This section seeks the pressure at which Be2C (antifluorite) attains a mean nearest-neighbour distance of 1.8520 Å, to within 0.0030 Å, using PET-OMAD-S as implemented in UPET. Calculations are available only at 0, 5, 10, 15 and 20 GPa, so the answer can be given only in terms of these settings.

The search begins at 0 GPa, where the calculation yields 1.8683 Å. It is established that pressure usually brings the atoms closer together. As the value found up to this point is too high, the search continued at 5 GPa, where the calculation gave 1.8531 Å. This falls within the tolerance around the target of 1.8520 Å, so the search closes after two runs.